This section determines the biaxial strain in the (001) plane at which Cu2ZnSnSe4 (I-4) has a volume per atom of 22.549 Å³, within 0.030 Å³, using PBEsol in the unnamed code. Runs are restricted to -2, -1, 0, +1 and +2 %, and no intermediate settings can be computed.

A first run at +1 % results in 22.805 Å³. It is known that stretching a crystal usually gives it more volume. As the current value is too high, the next setting is 0 %, and it gives 22.646 Å³. The last two runs, joined by a straight line, point to about -0.6 %. Taking the nearest setting, -1 %, gives 22.479 Å³. No setting reaches the target. The results for the neighbouring settings -1 % and 0 % lie on either side of 22.549 Å³, but neither is within the tolerance. Closest is -1 %, at 22.479 Å³. A straight line between the two results crosses 22.549 Å³ at about -0.6 %.